From a set of 12 crystals that contain tellurium, a crystal with a minimum direct gap of 1.9 eV, within 0.1 eV, is to be found by successive PBEsol calculations with SIESTA. The formation energy of each candidate, as known from earlier calculations, is listed in the following table.

```json
[
  {"candidate": "BeCdTeSe", "structure": "P3m1", "formation energy (eV/atom)": -0.239},
  {"candidate": "LiYTeSe", "structure": "P3m1", "formation energy (eV/atom)": -1.543},
  {"candidate": "Ge2Sn2Te3Se", "structure": "Cm", "formation energy (eV/atom)": -0.242},
  {"candidate": "Cd2HgTe2Se", "structure": "Imm2", "formation energy (eV/atom)": -0.313},
  {"candidate": "Mg2TeSe", "structure": "P-6m2", "formation energy (eV/atom)": -1.054},
  {"candidate": "CdHgSn2Te4", "structure": "Cm", "formation energy (eV/atom)": -0.206},
  {"candidate": "Mg3Te2Se", "structure": "P3m1", "formation energy (eV/atom)": -0.936},
  {"candidate": "Be4CdTe4S", "structure": "Imm2", "formation energy (eV/atom)": -0.333},
  {"candidate": "Ca4TeSe3", "structure": "Pm-3m", "formation energy (eV/atom)": -2.026},
  {"candidate": "Rb2Cu2TeSe", "structure": "P4mm", "formation energy (eV/atom)": -0.524},
  {"candidate": "AlInHgTe4", "structure": "I-4", "formation energy (eV/atom)": -0.345},
  {"candidate": "Mg4TeSe3", "structure": "P-43m", "formation energy (eV/atom)": -1.115}
]
```

Candidates are selected on the basis that, for crystals that contain tellurium, earlier results mostly link a higher formation energy with a smaller minimum direct gap.

The first candidate, Cd2HgTe2Se, yields a minimum direct gap of 0.1 eV. As the result is too low, Ca4TeSe3 is calculated next, its formation energy of -2.026 eV/atom being lower. It yields 1.9 eV. This crystal is therefore the one sought, and the search was ended after two runs.